We search for the strain along [11-20] under uniaxial stress that brings the density of GeSn (wurtzite) to 5.54 g/cm³, allowing 0.01 g/cm³, using r2SCAN in the unnamed plane-wave code. The available runs cover -1.6, -0.8, 0, +0.8 and +1.6 % and no other settings.

Starting from 0 %, the calculation returns 5.52 g/cm³. The current result is too low, and stretching a crystal usually lowers its density. The search accordingly continues with −0.8 % and obtains 5.55 g/cm³. The target is reached at −0.8 %, where the value is 5.55 g/cm³. Exactly 5.54 g/cm³ would occur at about −0.533 %, interpolated between the runs.